Among 12 crystals that contain tantalum, we look for one with a maximum zone-centre phonon frequency without LO shift of 209 cm⁻¹, within 30 cm⁻¹. Each candidate is calculated in turn with r2SCAN in VASP. Each candidate's mean atomic mass is already available, as listed here.

| candidate | mean atomic mass (u) |
|---|---|
| TaSi (rock salt) | 104.5 |
| ZrTaCo4Si4 (Cmmm) | 62.0 |
| Ta3Si (Pm-3n) | 142.7 |
| TaH2 (fluorite) | 61.0 |
| MgTa (CsCl type) | 102.6 |
| TaWGe2 (P4/mmm) | 127.5 |
| TaAlO4 (Cmmm) | 45.3 |
| TaMo (CsCl type) | 138.4 |
| TaW3 (Cu3Au type) | 183.1 |
| TaCo3 (Cu3Au type) | 89.4 |
| Ba2TaGaO6 (Fm-3m) | 62.1 |
| TaPbSe2 (P-6m2) | 136.5 |

The choice of candidate follows a pattern seen earlier for crystals that contain tantalum. Where the mean atomic mass is higher, the maximum zone-centre phonon frequency without LO shift is mostly lower.

The calculation for Ta3Si, the first candidate, gives 262 cm⁻¹. The last value is too high. A higher mean atomic mass points to TaW3, at 183.1 u, which gives 198 cm⁻¹. Its value matches the target of 209 cm⁻¹ within the tolerance, so this is the crystal the search looked for.